Screening crystals that contain magnesium by bulk modulus

The task is to find which of 15 crystals that contain magnesium has a bulk modulus of 51 GPa, within 5 GPa. The bulk modulus is calculated with r2SCAN in VASP, one candidate at a time. Earlier calculations give the volume per atom of every candidate. These values are collected in the following table.

```
candidate     structure  volume per atom (Å³)
MgCdO2           P4/mmm                11.635
MgCd2Te3         P6_3mc                34.770
MgVO3              Cmcm                13.860
SrMg2Bi2          P-3m1                32.247
MgSb2O6         P-42_1m                11.512
Mg4GeSn          P4/mmm                23.639
Mg2Ge2SbAs2P         C2                25.456
LaMg          CsCl type                31.484
CsMg4As2P        P4/mmm                26.293
Mg4AsBr3Cl2       P-62m                26.410
CaMg2N2           P-3m1                13.075
MgNi2Sn         Heusler                14.252
Mg2SiSnAs4          I-4                25.449
Mg4TeS3              Cm                25.042
Mg3GaAs           Pm-3m                24.421
```

Among crystals that contain magnesium, a larger volume per atom has mostly gone together with a lower bulk modulus in earlier results, and the search makes use of this. The search starts with CaMg2N2. Its bulk modulus is 112 GPa. Too high. Following the rule of thumb, we choose Mg3GaAs, whose volume per atom of 24.421 Å³ is larger, and find 43 GPa. The two latest results, taken on a straight line, point to a volume per atom of roughly 23.106 Å³. We choose Mg4GeSn, whose volume per atom of 23.639 Å³ is the nearest remaining, and obtain 51 GPa. Its result lies within the tolerance of the target, so this is the crystal sought, found after three runs.